# Finding the biaxial strain in the (100) plane that gives Ta2NbPN2 (Pm) the wanted mean nearest-neighbour distance

We want the biaxial strain in the (100) plane at which Ta2NbPN2 (Pm) has a mean nearest-neighbour distance of 2.129 Å, give or take 0.001 Å. I used PBEsol in VASP to find it. The runs are limited to -3, -2, -1 and 0 %.

Starting at -1 %, I got 2.134 Å. Right now the value is too high. Since stretching a crystal usually moves its atoms apart, I moved to -2 %. The value there is 2.130 Å. That result meets the target within the tolerance. No further runs are needed.